Searching crystals that contain carbon for a wanted Young's modulus

The question was which of these 13 crystals that contain carbon has a Young's modulus of 115.83 GPa, give or take 10.00 GPa. I ran the candidates one by one with MACE-MPA-0 in MACE. The table lists the formation energy of every candidate. These values come from earlier calculations.

| candidate | structure | formation energy (eV/atom) |
|---|---|---|
| HfTa2MoC4 | R3m | -0.57 |
| Si2Ge3Pb2C | Pmm2 | 0.35 |
| Zr3CN2 | P-3m1 | -1.50 |
| HfTa2NbV2C4 | Pm | -0.53 |
| MgNbC2 | P4/mmm | 0.11 |
| Ta3Nb3C4N2 | Pm | -0.43 |
| ZrHf2TiC2N2 | P4/mmm | -1.40 |
| TiNbCN | P4mm | -1.07 |
| HfNb4C5 | R-3m | -0.66 |
| Hf3W2MoC3N3 | P31m | -0.55 |
| Si5SnPbC5 | P3m1 | 0.17 |
| Si7GeC8 | R3m | -0.18 |
| Mn2ZnFeC | P4/mmm | -0.04 |

The choice follows a trend seen for crystals that contain carbon: where the formation energy is higher, the Young's modulus is mostly lower. The first candidate was MgNbC2. Its Young's modulus came out at 264.58 GPa. The value was too high, so the next candidate needed a higher formation energy. Si2Ge3Pb2C has 0.35 eV/atom. Its result was 24.11 GPa. Drawing a straight line through the last two points gives a formation energy of roughly 0.26 eV/atom. Si5SnPbC5, at 0.17 eV/atom, is the nearest one left. It gave 100.35 GPa. The search came up empty after three runs. For a target of 115.83 GPa, the results and the search rule say the formation energy should lie between 0.11 eV/atom and 0.17 eV/atom. No untried candidate does. Si5SnPbC5 was the closest, at 100.35 GPa.